## Search for a target mean nearest-neighbour distance among crystals that contain zirconium

Which of 16 crystals that contain zirconium has a mean nearest-neighbour distance of 2.8693 Å, within 0.0300 Å? The mean nearest-neighbour distance is calculated for one candidate at a time with PBEsol in VASP 6.6.1.

The mean atomic mass of each candidate is already known:

```json
[
  {"candidate": "ZrSiCN", "structure": "P4/mmm", "mean atomic mass (u)": 36.33},
  {"candidate": "Zr2TaNbSi4", "structure": "Pmmm", "mean atomic mass (u)": 71.08},
  {"candidate": "ZrNb2SnO8", "structure": "Pmm2", "mean atomic mass (u)": 43.64},
  {"candidate": "Zr3GeO8", "structure": "Cm", "mean atomic mass (u)": 39.52},
  {"candidate": "Ce2ZrSe6", "structure": "P-3m1", "mean atomic mass (u)": 93.92},
  {"candidate": "ZrOs2", "structure": "P6_3/mmc", "mean atomic mass (u)": 157.23},
  {"candidate": "Y2ZrNb", "structure": "Pmm2", "mean atomic mass (u)": 90.49},
  {"candidate": "ZrTi3N4", "structure": "P4/mmm", "mean atomic mass (u)": 36.36},
  {"candidate": "CaSc2ZrO6", "structure": "P2_1/c", "mean atomic mass (u)": 31.72},
  {"candidate": "ZrTe2", "structure": "C2/m", "mean atomic mass (u)": 115.47},
  {"candidate": "Zr2HfCr", "structure": "Pmmm", "mean atomic mass (u)": 103.23},
  {"candidate": "ZrMoSnC", "structure": "Pmm2", "mean atomic mass (u)": 79.47},
  {"candidate": "ZrPtSn2S8", "structure": "C2/m", "mean atomic mass (u)": 65.02},
  {"candidate": "Zr2HfNb2N5", "structure": "R3m", "mean atomic mass (u)": 61.68},
  {"candidate": "Zr4CN3", "structure": "Cmmm", "mean atomic mass (u)": 52.37},
  {"candidate": "Zr3CN2", "structure": "P2_1/m", "mean atomic mass (u)": 52.28}
]
```

In earlier results for crystals that contain zirconium, those with a higher mean atomic mass mostly showed a larger mean nearest-neighbour distance. Candidates are chosen with this in mind. Zr2HfNb2N5 is taken first and gives 2.2206 Å. Since the value is too low, ZrTe2 follows, with its higher mean atomic mass of 115.47 u. The result is 2.8803 Å. It is thus the crystal sought, found after two runs.